Searching among films that contain nitrogen for a target minimum direct gap

Calculations with PBE in GPAW are used to identify which of 13 films that contain nitrogen has a minimum direct gap of 1.08 eV, to within 0.07 eV. They are done one candidate at a time.

The following table gives the mean nearest-neighbour distance of the candidates, as obtained in earlier calculations.

\begin{tabular}{lrrr}
\hline
candidate & crystal structure & film & mean nearest-neighbour distance (Å) \\
\hline
MgSiN2(100) & Pna2\_1 & 8.0 Å & 1.78 \\
InAlN2(11-20) & P3m1 & 10.0 Å & 1.94 \\
ScBN2(110) & C2/m & 7.8 Å & 1.59 \\
AlN(10-10) & wurtzite & 13.5 Å & 1.86 \\
Sc2AlN3(10-10) & P-3m1 & 10.8 Å & 2.04 \\
AlB2N3(010) & Cm & 7.9 Å & 1.53 \\
YAlN2(11-20) & R3m & 3.4 Å & 1.90 \\
ScAlN2(110) & P4/mmm & 4.3 Å & 2.06 \\
NbNO(110) & I4\_1md & 5.6 Å & 1.88 \\
SiGeN2O(001) & P2\_1 & 9.7 Å & 1.72 \\
YAl3N4(010) & Cm & 4.9 Å & 1.89 \\
In2AsN(100) & Pmn2\_1 & 7.8 Å & 2.25 \\
Ge2SiN4(010) & P2\_1/m & 7.6 Å & 1.76 \\
\hline
\end{tabular}

Among films that contain nitrogen, a larger mean nearest-neighbour distance has mostly been found together with a smaller minimum direct gap in earlier results. The search makes use of this. The calculation for YAl3N4(010), the first candidate, yields 1.55 eV. The result exceeds the target. The next candidate therefore has a larger mean nearest-neighbour distance: Sc2AlN3(10-10) (2.04 Å), which gives 1.03 eV. This agrees with the target of 1.08 eV within the tolerance, which identifies the crystal sought after two runs.